Problem: determine the biaxial strain in the (001) plane that gives ZrHfO4 (P-4m2) a density of 8.117 g/cm³ ± 0.010 g/cm³. Method: PBE, as run in CP2K. The setting can take only the values 0, +0.5, +1 and +1.5 %, and each run uses one of these.

A first calculation at 0 % gives 8.181 g/cm³. The current value is too high, and stretching a crystal usually lowers its density. Accordingly, +0.5 % is chosen next. It gives 8.115 g/cm³.

The answer is therefore +0.5 %, which gives 8.115 g/cm³. The search required two runs. By interpolation between the runs, the exact target of 8.117 g/cm³ would lie at about +0.485 %.